We want to find, among 9 crystals of space group P3m1, a crystal with a Young's modulus of 46.19 GPa, allowing 10.00 GPa either way. The Young's modulus is calculated one candidate after another with PET-OMAD-S in UPET 0.3.1. The table below lists, for each candidate, the formation energy obtained in earlier calculations.

```
candidate     formation energy (eV/atom)
In3Sb2P                          -0.0703
ZnCd2HgSe2S2                     -0.5206
AlIn2Sb3                         -0.0767
ZrHfWC3                          -0.6723
InBiTe                           -0.0872
TiVMoN3                          -1.1534
Al3AsPN                          -0.4954
CdCu3Se2S2                       -0.2001
GeSn2Pb4C                         0.6239
```

Earlier results for crystals of space group P3m1 show that formation energy and Young's modulus mostly move in opposite directions, so that a higher formation energy tends to go with a smaller value of Young's modulus. We use this to guide the choice among the candidates.

The first candidate is AlIn2Sb3, and its Young's modulus comes out as 60.69 GPa.

We are above the target and therefore move to a higher formation energy. For In3Sb2P, at -0.0703 eV/atom, we find 54.00 GPa.

The result meets the condition, so this is the crystal sought, found after two runs.